Which of 14 gold-doped crystals that contain nickel has a change in volume per atom of 1.650 %, within 0.100 %? We answer this by calculating the change in volume per atom of one candidate after another with PET-OMat-S in UPET. Values of distance to the site's neighbours for all candidates, known from earlier calculations, are collected in the table below.

```
candidate   crystal structure                      defect  mean distance to neighbours (Å)
MnNiHO3                Cmc2_1  Au-doped, cell of 24 atoms                            2.186
Y2NiPtBi2                 R3m  Au-doped, cell of 24 atoms                            2.961
CoNi2RuSi8             P4/mmm  Au-doped, cell of 24 atoms                            2.547
Fe7Ni                   Im-3m  Au-doped, cell of 32 atoms                            2.569
NiCu6Pt                P4/mmm  Au-doped, cell of 32 atoms                            2.643
CoNiSi4                P4/mmm  Au-doped, cell of 24 atoms                            2.507
Ba6Ni5O15                 R32  Au-doped, cell of 26 atoms                            2.037
Ti2MnNiO6                  R3  Au-doped, cell of 40 atoms                            2.525
MnNiSb           half-Heusler  Au-doped, cell of 24 atoms                            2.718
ZrNi5                   F-43m  Au-doped, cell of 24 atoms                            2.848
LuNiSb           half-Heusler  Au-doped, cell of 24 atoms                            2.833
Co3NiSi8                 Cmmm  Au-doped, cell of 24 atoms                            2.510
Fe2Co3Ni3                Pmmm  Au-doped, cell of 32 atoms                            2.591
HfNi5                   F-43m  Au-doped, cell of 24 atoms                            2.836
```

Among gold-doped crystals that contain nickel, a larger distance to the site's neighbours mostly goes with a smaller change in volume per atom, according to earlier results. The search uses this trend.

The first candidate is Au-doped Co3NiSi8, with a calculated change in volume per atom of 4.386 %. To lower the result, we select Au-doped ZrNi5, with a larger distance to the site's neighbours of 2.848 Å. Its value is 1.648 %. With a result matching 1.650 %, this crystal is the one sought, identified after two runs.